The question was which of 9 crystals that contain arsenic has a shear modulus of 77.9 GPa, within 2.0 GPa. I calculated the shear modulus one candidate at a time with PET-OMat-S in UPET 0.3.1.

For each candidate, the volume per atom is known from previous calculations:

| candidate | volume per atom (Å³) |
|---|---|
| Al4AsP3 (Pm-3m) | 17.0 |
| Al8As5P3 (Amm2) | 22.5 |
| AlGa5As5N (Pm) | 21.1 |
| Al3CuAs2Se2 (P-4m2) | 22.8 |
| Ga3In3Sb5As (Cm) | 32.0 |
| AlGa3SbAs3 (Pm) | 25.3 |
| In6SbAs2P3 (Cm) | 24.6 |
| Al4Ga4AsN7 (Pm) | 12.4 |
| AlGa3In2SbAs5 (Cm) | 26.7 |

Among crystals that contain arsenic, a larger volume per atom has mostly gone with a lower shear modulus in earlier results. That steered which candidate I picked next.

First up was Ga3In3Sb5As, with a result of 22.6 GPa. That is too low, so the next candidate needed a smaller volume per atom: Al4AsP3, with 17.0 Å³. It gave 46.5 GPa. Since the result was too low, I moved to a crystal with a smaller volume per atom, Al4Ga4AsN7 (12.4 Å³), and got 91.1 GPa. Unfortunately, the search ended without finding it. What the results and the search rule point to is a volume per atom between 12.4 Å³ and 17.0 Å³, and there is no untested candidate left in that range. The closest value was that of Al4Ga4AsN7, at 91.1 GPa.